## A target in-plane Young's modulus among sheets that contain gallium

Among 10 sheets that contain gallium, one with an in-plane Young's modulus within 0.70 N/m of 57.60 N/m is sought. Calculations with PBE in the unnamed plane-wave code are run for one candidate at a time.

Listed below is the mean nearest-neighbour distance of the candidates, as found in earlier calculations.

```
candidate	mean nearest-neighbour distance (Å)
Ga4Te2SeS	2.4934
GaSe	2.4816
GaInSe2	2.5922
GaInTe3	2.7454
GaInS3	2.3809
Ga2TeSe	2.5357
AlGaTe2	2.6020
GaInTe2	2.7232
GaInSe3	2.5227
Al3Ga2InTe6	2.6306
```

Within sheets that contain gallium, earlier results point to a lower in-plane Young's modulus for those with a larger mean nearest-neighbour distance, in most cases. This serves as a guide in the search.

For GaInSe3, the first candidate, the result is 66.05 N/m. The result exceeds the target. Moving to a larger mean nearest-neighbour distance, the next candidate is AlGaTe2 (2.6020 Å), which gives 54.72 N/m. The last two results, joined by a straight line, point to a mean nearest-neighbour distance near 2.5818 Å. Next is GaInSe2, whose mean nearest-neighbour distance of 2.5922 Å is the closest remaining. The result is 53.45 N/m. Contrary to the rule of thumb, GaInSe2 took the value further from the target. Clearly mean nearest-neighbour distance does not decide everything, and the search continues. Since the value is below the target, a candidate with a smaller mean nearest-neighbour distance is chosen: Ga2TeSe, at 2.5357 Å. Its result is 57.92 N/m. This is the crystal that was looked for, so the search ends here.